We determine the biaxial strain in the (001) plane at which the strain normal to the plane of MgTi11Si8 (P4/m) reaches 1.818 % to within 0.200 %, using PBE calculations in GPAW. No settings other than -1.6, -0.8, +0.8 and +1.6 % were included in the calculations.

An initial run at -0.8 % yields 0.827 %.

The result to date is too low. It is established that a crystal that is stretched in a plane usually gets thinner across it, so the search continues with -1.6 %, for which a value of 1.730 % is obtained. This value meets the target within the tolerance, and no further calculations are required.